Calculations with PBEsol in VASP 6.6.1 are used to find which of 15 crystals of space group P6_3/mmc has a Debye temperature of 365.4 K. Candidates are taken one by one, and a deviation of up to 20.0 K is accepted. Previous calculations provide the mean nearest-neighbour distance for all candidates:

| candidate | mean nearest-neighbour distance (Å) |
|---|---|
| Hf2AlN | 2.3961 |
| Sn | 2.8256 |
| Ti3InN2 | 2.2136 |
| Ti2In | 2.7436 |
| AlN | 1.9062 |
| Ag3Pt | 2.8116 |
| HfTiSi | 2.6560 |
| Rb3Sb | 3.6627 |
| BaLiSb | 3.0776 |
| ScInO3 | 2.0822 |
| BaAuBi | 3.0899 |
| KNa2 | 3.8694 |
| LiLaSi | 2.8076 |
| BaLiAs | 2.9082 |
| BaLiP | 2.8390 |

Previous results for crystals of space group P6_3/mmc suggest a link: a larger mean nearest-neighbour distance mostly comes with a lower Debye temperature. The choice of candidates follows this.

The search starts with AlN, which gives 922.8 K. Since the value is too high, BaAuBi is chosen next for its larger mean nearest-neighbour distance, 3.0899 Å. It gives 167.5 K. The last two results, on a straight line, point to a mean nearest-neighbour distance of about 2.7798 Å. Among those left, LiLaSi is closest with 2.8076 Å. Its result is 368.6 K. This crystal is the one that was looked for, and the search ends after three runs.